**Searching among crystals of space group I4/mmm that contain germanium for a given mean nearest-neighbour distance**

We now seek, among 8 crystals of space group I4/mmm that contain germanium, a crystal with a mean nearest-neighbour distance of 2.67 Å, allowing 0.01 Å. The mean nearest-neighbour distance is obtained with SCAN in VASP 6.6.1 for one candidate after another. What we know in advance is the mean atomic mass of each candidate, shown in the table below.

```
candidate  mean atomic mass (u)
YCo2Ge2                    70.4
LaCo2Ge2                   80.4
SrPd2Ge2                   89.1
Ca2GeO4                    31.0
CaGe2                      61.8
TaNiGe2                    96.2
LaPd2Ge2                   99.4
CaPd2Ge2                   79.6
```

Earlier results for crystals of space group I4/mmm that contain germanium show that those with a higher mean atomic mass mostly have a larger mean nearest-neighbour distance. This guides the choice of the next candidate.

For CaPd2Ge2, the first candidate, the calculation gives a mean nearest-neighbour distance of 2.64 Å. Since the value is too low, the next candidate is LaCo2Ge2, with a higher mean atomic mass of 80.4 u. Its result is 2.49 Å. Against expectation, LaCo2Ge2 ends up further from the target. The mean atomic mass is a guide, not a law, and the search continues. To bring the value up, we move to a higher mean atomic mass and take LaPd2Ge2, at 99.4 u. The calculation gives 2.68 Å. Since the result is within the tolerance, the search has found its crystal.